Which share of Si replaced by Al brings the lattice parameter b of ZrTiSi2Ge2 (C2) to 8.574 Å, give or take 0.002 Å? Runs with PBEsol in the unnamed code settle it. The available runs cover 0, 8.33, 12.5 and 25 % and nothing in between.

At 25 %, the first calculation yields 8.611 Å.

The search began at one boundary of the settings, where the value proved too high. Moving to the only side left, it tries 12.5 % and finds 8.589 Å.

A linear estimate based on the last two runs lands at about 4.0 %, so the next run uses 0 %, the nearest available setting. It gives 8.575 Å.

With the target reached within the tolerance, no further runs are needed. In total the search took three runs.